## Finding the share of Pb replaced by Sn at which PbO2 (rutile) reaches the wanted mean nearest-neighbour distance

At which share of Pb replaced by Sn does the mean nearest-neighbour distance of PbO2 (rutile) come to 2.081 Å, within 0.004 Å? We answer this with PBEsol calculations in VASP. Calculations can be run at 0, 25, 75 and 100 % and at no other settings.

Run 1 at 25 % gives 2.113 Å. The value is too high. With one run the direction is unknown, so we try 100 %, which gives 2.067 Å. By a straight line through the last two points, the target lies near 77 %. At 75 %, the closest available, the result is 2.078 Å. 2.078 Å at 75 % meets the target of 2.081 Å. Total: three runs.